Using PBEsol+D4 in GPAW 26.7.0, we calculate the volume per atom of one candidate after another from 11 crystals that contain tellurium until one comes within 0.5 Å³ of 24.0 Å³. The candidates, with their known mean atomic mass, are listed in the following table.

<table>
<tr><th>candidate</th><th>mean atomic mass (u)</th></tr>
<tr><td>PdTe (NiAs type)</td><td>117.0</td></tr>
<tr><td>SnTe (rock salt)</td><td>123.2</td></tr>
<tr><td>TiTe2 (CdI2 type)</td><td>101.0</td></tr>
<tr><td>PbTe (rock salt)</td><td>167.4</td></tr>
<tr><td>PbTe (CsCl type)</td><td>167.4</td></tr>
<tr><td>ZrSiTe (P4/nmm)</td><td>82.3</td></tr>
<tr><td>BiTeBr (P3m1)</td><td>138.8</td></tr>
<tr><td>SiTe2 (CdI2 type)</td><td>94.4</td></tr>
<tr><td>PtTeSe (P3m1)</td><td>133.9</td></tr>
<tr><td>MoTe2 (P6_3/mmc)</td><td>117.0</td></tr>
<tr><td>InTe (rock salt)</td><td>121.2</td></tr>
</table>

Within crystals that contain tellurium, earlier calculations suggest that a higher mean atomic mass usually comes with a larger volume per atom. That tendency guides which candidate is tried next.

1. For the first candidate, PbTe (CsCl type), the volume per atom comes out at 28.8 Å³.
2. That is too high, so the next candidate is a crystal with a lower mean atomic mass: BiTeBr, whose mean atomic mass is 138.8 u. It gives 32.5 Å³.
3. Here the rule of thumb fails, as BiTeBr is further from the target. Since mean atomic mass is not all that counts, we proceed with the search. Since the value exceeds the target, the next candidate should have a lower mean atomic mass. This is ZrSiTe, at 82.3 u, which yields 20.7 Å³.
4. The last two results, taken on a straight line, point to a mean atomic mass of about 98.1 u. We therefore take TiTe2, whose mean atomic mass of 101.0 u is nearest, and obtain 24.3 Å³.

The result fits the target, so this is the crystal in question. In all, four runs were made.